### Crystals of four elements screened for a target elastic constant C33

The aim is to identify, among 13 crystals of four elements, one with an elastic constant C33 of 579 GPa (within 30 GPa), calculating candidates one after another with PET-OMAD-S in UPET 0.3.1.

Listed below is the volume per atom for each candidate, as known from earlier calculations.

| candidate | volume per atom (Å³) |
|---|---|
| ZrTiVN3 (I4mm) | 10.0 |
| MgCd3TeSe3 (P3m1) | 29.3 |
| Hg4Te2SeS (P3m1) | 30.7 |
| Ta2Nb2VN5 (P-6m2) | 10.2 |
| NbVCN (P3m1) | 9.8 |
| PtPbTeSe (R3m) | 24.2 |
| Mg3Sn3SeS5 (P3m1) | 21.0 |
| YScAl2N4 (R-3m) | 10.5 |
| AlIn6As2P5 (I4mm) | 20.8 |
| PtPbTeSe (P4/mmm) | 23.9 |
| TiTaNbC3 (I4mm) | 10.6 |
| MgPbTeSe (P3m1) | 34.4 |
| ZrVWC2 (R3m) | 11.9 |

Among crystals of four elements, a larger volume per atom has mostly gone with a lower elastic constant C33 in earlier results, and the choice of candidates follows this trend.

For ZrVWC2, the first candidate, the result is 400 GPa.

Since the value falls short, a candidate with a smaller volume per atom comes next. That is NbVCN (9.8 Å³), which gives 688 GPa.

A straight line through the last two results puts the target at a volume per atom of about 10.6 Å³. Of the remaining candidates, TiTaNbC3 comes nearest (10.6 Å³) and gives 575 GPa.

Thus TiTaNbC3 is the crystal sought, with 575 GPa, found in three runs.